### Adjustment of biaxial strain in the (001) plane to set the strain normal to the plane of Pd8Mo (I4/mmm)

The aim was to find the biaxial strain in the (001) plane at which the strain normal to the plane of Pd8Mo (I4/mmm) reached 1.30 %, within 0.20 %. This was answered with HSE06 calculations in the unnamed plane-wave code. Only the settings -1.5, -0.75, +0.75 and +1.5 % were available for the runs.

The first run, at +1.5 %, gave −1.97 %. Because a crystal that is stretched in a plane usually gets thinner across it and the value so far was too low, the setting +0.75 % was tried next. It gave −0.97 %.

The last two runs, joined by a straight line, met the target near −0.95 %. The next run used −0.75 %, as near as was available, and gave 0.94 %. The right way, but not far enough: a run at −1.5 %, further along, gave 1.87 %. The search stopped here with no setting inside the tolerance. The target, 1.30 %, lay between the results of the adjacent settings −1.5 % and −0.75 %, and neither was within the tolerance. Of the two, −0.75 % was closer, with 0.94 %. A straight line between the results met the target at about −1.04 %.